We search 14 crystals that contain gallium for a band gap of 1.64 eV, within 0.10 eV, with one r2SCAN+D3(BJ)-ATM calculation in the unnamed plane-wave code per candidate.

From earlier calculations, the candidates have the following volumes per atom.

\begin{tabular}{lr}
\hline
candidate & volume per atom (Å³) \\
\hline
Ga3InTe2Se2 (P3m1) & 28.829 \\
Ga2O3 (Pbcn) & 9.334 \\
Ga2S3 (Cc) & 21.528 \\
Ga2AsP (Pmn2\_1) & 21.218 \\
GaSb (zinc blende) & 28.450 \\
GaInO3 (Cmc2\_1) & 12.386 \\
YGa3O6 (R3) & 10.566 \\
AlGa5In2As8 (I-4m2) & 23.856 \\
CaGaAsO (P6\_3mc) & 18.623 \\
AgGaS2 (I-42d) & 21.259 \\
GaInS3 (Cmc2\_1) & 22.418 \\
GaInSe3 (R32) & 23.392 \\
GaInSbAs (R3m) & 28.305 \\
Ga2O3 (C2/m) & 10.443 \\
\hline
\end{tabular}

For crystals that contain gallium, earlier results indicate that the band gap is mostly smaller where the volume per atom is larger. This guides the choice.

1. GaInSe3 comes first and gives 0.00 eV.
2. The value falls short of the target, so GaInO3, with a smaller volume per atom of 12.386 Å³, comes next and gives 2.25 eV.
3. The value exceeds the target, so Ga2AsP, with a larger volume per atom of 21.218 Å³, comes next and gives 1.61 eV.

The search therefore ends here, with this crystal as the one sought.